The search covers 12 crystals of three elements. Goal: a density of 3.122 g/cm³, within 0.200 g/cm³. Each candidate is run separately with PET-MAD-S 1.6 in UPET 0.3.1.

Known in advance, the mean atomic mass of each candidate is listed below:

| candidate | mean atomic mass (u) |
|---|---|
| Zn2In3Ag3 (P-6m2) | 99.9 |
| MgSc2S4 (spinel) | 34.6 |
| AuAsF4 (Cmmm) | 58.0 |
| SiGe4C7 (Cm) | 33.6 |
| CsMgCl3 (P6_3/mmc) | 52.7 |
| Ga2In3N5 (Imm2) | 55.4 |
| SrNi2Ge2 (I4/mmm) | 70.1 |
| Nb3WO8 (Immm) | 49.2 |
| Na3V6N11 (P4bm) | 26.4 |
| Ga2BSb3 (Cc) | 85.9 |
| ZnHgS2 (P3m1) | 82.5 |
| Si3Sn4C (P3m1) | 71.4 |

For crystals of three elements, a higher mean atomic mass has mostly come with a higher density in earlier results, and the choice uses this.

Starting with AuAsF4 gives 5.912 g/cm³. Too high. A crystal with a lower mean atomic mass comes next: Na3V6N11, at 26.4 u. It gives 3.094 g/cm³. This is the crystal that was looked for.